Screening crystals of space group Imm2 for a given formation energy

Which of 13 crystals of space group Imm2 has a formation energy of -2.207 eV/atom, within 0.080 eV/atom? The formation energy is calculated with LDA in GPAW, one candidate at a time.

The table below gives the volume per atom of every candidate. These values come from earlier calculations.

| candidate | volume per atom (Å³) |
|---|---|
| Ga2S3 | 20.6 |
| Zn3SeS2 | 19.4 |
| GeBi2Te3Se | 30.7 |
| MgZn2S3 | 19.6 |
| Zn2CdS3 | 20.1 |
| TiGe3O8 | 10.8 |
| B4P3N | 13.9 |
| CoNiRuSi6 | 13.2 |
| SrCdCuO3 | 12.6 |
| In3AsP2 | 25.4 |
| Ga4PN3 | 13.3 |
| SiGe2SnO8 | 9.5 |
| Si4GeSn5 | 26.4 |

Earlier results for crystals of space group Imm2 show that those with a larger volume per atom mostly have a higher formation energy. This guides the choice of candidate.

For Ga2S3, the first candidate, the formation energy is -0.751 eV/atom.

Since the result is too high, SiGe2SnO8 comes next. Its volume per atom of 9.5 Å³ is smaller. The calculation gives -2.229 eV/atom.

This crystal meets the target of -2.207 eV/atom. No more candidates need testing.